This search looks for a maximum zone-centre phonon frequency without LO shift of 1234.0 cm⁻¹, within 30.0 cm⁻¹, among 12 crystals of space group P4mm, calculating one candidate at a time with PBEsol in VASP.

The table lists the mean nearest-neighbour distance for each candidate, taken from earlier calculations.

\begin{tabular}{lr}
\hline
candidate & mean nearest-neighbour distance (Å) \\
\hline
SrHfSb2Te2 & 3.0439 \\
ZnAlGa & 2.6723 \\
ZrTiSn2O6 & 2.0246 \\
WSO6 & 1.6069 \\
Al3CoNiRu & 2.4939 \\
TiAlCoRh & 2.5323 \\
NbAlRhRu & 2.6027 \\
Al3AgPtRh & 2.6202 \\
NbAlNiRu & 2.5633 \\
LiNbO3 & 1.9254 \\
BaSrTi2O6 & 2.0859 \\
WTeO6 & 1.8708 \\
\hline
\end{tabular}

For crystals of space group P4mm, earlier results show mean nearest-neighbour distance and maximum zone-centre phonon frequency without LO shift mostly moving in opposite directions. A larger mean nearest-neighbour distance therefore points to a lower maximum zone-centre phonon frequency without LO shift. The first candidate is NbAlNiRu, with a maximum zone-centre phonon frequency without LO shift of 330.1 cm⁻¹. Below the target. Next is WSO6, whose mean nearest-neighbour distance is smaller at 1.6069 Å, giving 1226.7 cm⁻¹. This crystal is the one sought, and the search ends.